### Search over biaxial strain in the (100) plane for a chosen density of SiSe2 (Ibam)

This section searches for the biaxial strain in the (100) plane at which SiSe2 (Ibam) has a density of 3.84 g/cm³, within 0.01 g/cm³. The runs use LDA in CP2K. The data set covers -1.5, -0.75, 0, +0.75 and +1.5 % and no intermediate settings.

The first run, at -0.75 %, gives 3.95 g/cm³. It is known that stretching a crystal usually lowers its density. With the current value too high, the next setting is 0 %, and it gives 3.91 g/cm³.

Following a straight line through the last two points, the target should be reached near +1.31 %. At +1.5 %, the closest available setting, the result is 3.83 g/cm³. Since this lies within the tolerance of the target, no further runs are needed.